The question here is at which share of C replaced by Si the volume per atom of C (diamond) reaches 5.444 Å³, within 0.500 Å³. We answer it with calculations using PBEsol in GPAW 26.7.0. Results can be looked up for the settings 0, 12.5, 50, 87.5 and 100 %, but not for any intermediate setting.

A first calculation at 50 % yields 10.392 Å³. The result is above the target. A single run does not tell us the direction, so a second one follows at 12.5 %, giving 6.804 Å³. That moved in the right direction but fell short, so we go on to 0 % and get 5.598 Å³. The result lies within the tolerance, and no further runs are needed.

The table below lists every run described above, in the order in which it was made.

\begin{tabular}{lr}
\hline
share replaced (\%) & volume per atom (Å³) \\
\hline
50 & 10.392 \\
12.5 & 6.804 \\
0 & 5.598 \\
\hline
\end{tabular}